## Finding the biaxial strain in the (110) plane that gives MnN (zinc blende) the wanted strain normal to the plane

The aim is to locate the biaxial strain in the (110) plane for which MnN (zinc blende) has a strain normal to the plane of -3.411 %, accurate to 0.300 %, and VASP calculations at the PBEsol level serve this purpose. Only the settings -2, -1, +1 and +2 % are accessible to the calculations, which restricts the comparison to these points.

A calculation at +1 % provides the starting value of -1.769 %.

The result so far was too high, and since a crystal that is stretched in a plane usually gets thinner across it, the next run used +2 %, which gave -3.604 %.

The result is therefore close enough to the target, and the search concluded after two runs.

An interpolation between the runs places the exact value of -3.411 % at about +1.89 %.